For TaPtSeS3 (single layer), the biaxial strain in its plane that gives a film height of 3.32 Å within 0.01 Å is determined with PBEsol, using CP2K 2026.2. Only the settings -2, -1, 0, +1 and +2 % are available for runs.

The first run, at 0 %, gives 3.25 Å. This is too low, and one run does not show which way to go, so a second run is made at -1 %. It gives 3.28 Å. The last two runs, joined by a straight line, point to about -2.3 %. The nearest setting that can be used is -2 %, where 3.32 Å is found. The target of 3.32 Å is thereby met within the tolerance. No further runs are needed.